Task: find the pressure at which Sr3SbN (Pm-3m) has a lattice parameter a of 5.13 Å (tolerance 0.01 Å). Method: rev-vdW-DF2, in CP2K. Given: calculations can be carried out at 0, 1, 2 and 3 GPa and at no intermediate or further setting.

Starting at 3 GPa: 5.11 Å.

It is known that pressure usually shortens the lattice parameters. With the value too low, the search moves to 2 GPa, which gives 5.14 Å.

The result lies within the tolerance around the target 5.13 Å. The search stops after two runs.

For exactly 5.13 Å, interpolation between runs points to about 2.33 GPa.